### Which of the crystals of space group Cm has the formation energy we are after

Here is the search for a formation energy of -1.8787 eV/atom, within 0.0600 eV/atom, among 11 crystals of space group Cm. Each candidate was calculated in turn with SevenNet-l3i5+D3(BJ) in SevenNet. Earlier calculations already give the mean nearest-neighbour distance of every candidate, listed below.

| candidate | mean nearest-neighbour distance (Å) |
|---|---|
| Mo4Te3SeS4 | 2.50 |
| MgZn2O3 | 1.98 |
| Ga6TeSe2S3 | 2.44 |
| Ga6SeS5 | 2.35 |
| In6TeSe4S | 2.68 |
| ZrHf3N4Cl4 | 2.32 |
| Zn3CdHg2Te6 | 2.70 |
| Sc3AlIn2N6 | 2.17 |
| In2Cd3SnO8 | 2.12 |
| Mg4TeSe3 | 2.59 |
| Mg3Zn2CdTe6 | 2.72 |

The guide here was a trend from earlier results for crystals of space group Cm, in which a larger mean nearest-neighbour distance mostly comes with a higher formation energy.

First up was Ga6SeS5, with a result of -0.6998 eV/atom.

Since the result was too high, I moved to a crystal with a smaller mean nearest-neighbour distance, MgZn2O3 (1.98 Å), and got -1.8721 eV/atom.

This one fits, and the search ended after two runs.